**A screen of crystals that contain lead for a chosen longitudinal speed of sound**

The goal is a longitudinal speed of sound of 3.7 km/s, within 0.1 km/s, among 13 crystals that contain lead. Each candidate is calculated in turn, using SevenNet-l3i5 in SevenNet 0.13.0.

Earlier calculations give the mean nearest-neighbour distance of each candidate, listed below.

| candidate | structure | mean nearest-neighbour distance (Å) |
|---|---|---|
| ScNbPb2O6 | Amm2 | 2.05 |
| SrPbS2O6 | Pm | 1.77 |
| LaAlPbO4 | I4mm | 2.12 |
| Sr2TiPbO6 | Fm-3m | 2.17 |
| Ca3La3Pb2 | R-3m | 3.59 |
| AlGa3Pb2O8 | P1 | 1.89 |
| SiGeSnPbO8 | Imm2 | 1.88 |
| CaMg4PbS6O24 | P-3 | 1.60 |
| Sr2HfPbO6 | P4/mmm | 2.26 |
| BaZr2PbO6 | Pmm2 | 2.21 |
| Pb4SeS3 | P2/c | 3.00 |
| Mg3Pb3Se2S4 | Cm | 2.74 |
| CaSnPb2 | P4/mmm | 3.47 |

Earlier results for crystals that contain lead show that those with a larger mean nearest-neighbour distance mostly have a lower longitudinal speed of sound. This guides the choice of candidates.

For Sr2HfPbO6, the first candidate, the result is 5.6 km/s. Too high. Moving to a larger mean nearest-neighbour distance, we try CaSnPb2 (3.47 Å) and get 2.4 km/s. A linear estimate based on the last two results gives a mean nearest-neighbour distance of about 2.98 Å. Of the remaining crystals, Pb4SeS3 is closest at 3.00 Å, and its result is 3.3 km/s. A straight line through the last two results puts the target at a mean nearest-neighbour distance of about 2.79 Å. Of the candidates left, Mg3Pb3Se2S4 comes nearest with 2.74 Å, and it gives 3.7 km/s. With 3.7 km/s, Mg3Pb3Se2S4 reaches the target of 3.7 km/s. This took four runs.